Calculations with HSE06, performed in VASP 6.6.1 for one candidate at a time, are used to find which of 11 films that contain sulfur has an electron affinity of 3.85 eV to within 0.09 eV. All structures were first relaxed using PBEsol, and the present calculations were performed on these relaxed structures. Values of the band gap from earlier calculations are listed below for all candidates.

```
candidate,crystal structure,film,band gap (eV)
GeS2(110),I-42d,9.8 Å,3.086
Mg2SnS3(010),Immm,11.0 Å,2.337
KHS(110),P2_1/m,9.5 Å,4.235
Os3Se4S2(001),–,"9 Å, S at the surface",0.848
Cu2GeS3(010),Cc,16.7 Å,1.406
TaCuS3(001),Pnma,5.8 Å,1.296
CdS(110),zinc blende,8.2 Å,2.749
SiSnSO3(010),–,"9 Å, S at the surface",2.178
PbS(11-20),NiAs type,8.1 Å,1.457
ZrTiS4(010),P2_1/m,7.3 Å,1.812
Ba6Sr5Pb4S15(100),–,"11 Å, Pb at the surface",1.634
```

The choice of candidates is guided by earlier results for films that contain sulfur, in which a larger band gap mostly accompanies a smaller electron affinity.

The search begins with Mg2SnS3(010), which gives 2.38 eV. As the result falls short of the target, the next candidate should have a smaller band gap. Os3Se4S2(001), at 0.848 eV, is chosen and yields 4.53 eV. The last two results, joined by a straight line, point to a band gap of about 1.319 eV. Calculation for the nearest remaining candidate, TaCuS3(001) with 1.296 eV, returns 4.80 eV. The result for TaCuS3(001) moved away from the target, contrary to the rule of thumb. The band gap is evidently not the only factor, and the search continues. Since the result is too high, the search moves to a larger band gap. The candidate ZrTiS4(010), whose band gap is 1.812 eV, gives 4.69 eV. Since the result is too high, the search moves to a larger band gap. The candidate SiSnSO3(010), whose band gap is 2.178 eV, gives 3.81 eV. This result matches the target within the tolerance, so the crystal is the one being looked for. The search required five runs.